Using SevenNet-l3i5 in SevenNet, I search for the strain along [110] under uniaxial stress at which the transverse strain of LiZnAs (half-Heusler) equals -0.279 %, within 0.050 %. For this question, I am limited to -2, -1, +1 and +2 %.

At +2 % the calculation gives -0.493 %. My result is too low at this point. Since a crystal that is stretched in one direction usually shrinks across it, the next setting should be -1 %. It gives 0.256 %. If I draw a straight line through the last two results, it meets the target near +1.1 %. I run the closest available setting, +1 %, and obtain -0.252 %. That is close enough to the target of -0.279 %, and I stop after three runs.